The aim is to find the strain along [1-100] under uniaxial stress at which CrMo3N4 (P-3m1) has a uniaxial stress of 7.09 GPa, to within 0.80 GPa. The runs use MACE-MPA-0 in MACE. Keep in mind that runs are restricted to -1.6, -0.8, +0.8 and +1.6 %.

The search begins at +0.8 %, with a result of 3.74 GPa.

So far the result is too low. We know that more stretching needs more tensile stress. That points to +1.6 %, which gives 7.22 GPa. Good enough. The search is finished.